Among 11 crystals that contain zinc, we look for one whose basal-plane phonon-limited hole mobility at 300 K equals 66 cm²/(V s) to within 6 cm²/(V s). The basal-plane phonon-limited hole mobility at 300 K is calculated with r2SCAN in VASP 6.6.1, one candidate after another. For the mobility, the bands were fitted to HSE06 in VASP, and the electron–phonon couplings come from a GGA in Quantum ESPRESSO.

From earlier calculations we already know the effective hole mass of each candidate, as listed in the following table.

\begin{tabular}{lrr}
\hline
candidate & structure & hole mass (mₑ) \\
\hline
ZnAlAsSe & R3m & 0.283 \\
MgZn2SeS2 & I-4m2 & 0.478 \\
Zn2BeSeS2 & P3m1 & 0.395 \\
MgZnS2 & R3m & 0.509 \\
MgZn2SeS2 & P3m1 & 0.414 \\
ZnTe & wurtzite & 0.281 \\
ZnBeS2 & I-42d & 0.626 \\
ZnMoN2 & P6\_3/mmc & 0.796 \\
ZnAlAsS & R3m & 0.305 \\
ZnBeTe2 & P3m1 & 0.333 \\
Zn2BeSeS2 & I-4m2 & 0.410 \\
\hline
\end{tabular}

Earlier results for crystals that contain zinc show that those with a larger effective hole mass mostly have a lower basal-plane phonon-limited hole mobility at 300 K, and this guides our choice among the candidates.

We start with ZnAlAsS, whose basal-plane phonon-limited hole mobility at 300 K comes out as 185 cm²/(V s). As the last result is too high, we pick MgZn2SeS2 (I-4m2), whose effective hole mass of 0.478 mₑ is larger, and find 41 cm²/(V s). If we draw a straight line through the last two results, the target falls at an effective hole mass of roughly 0.448 mₑ. The closest remaining candidate is MgZn2SeS2 (P3m1), at 0.414 mₑ, which yields 60 cm²/(V s). With this result inside the tolerance, we have found the crystal we were looking for.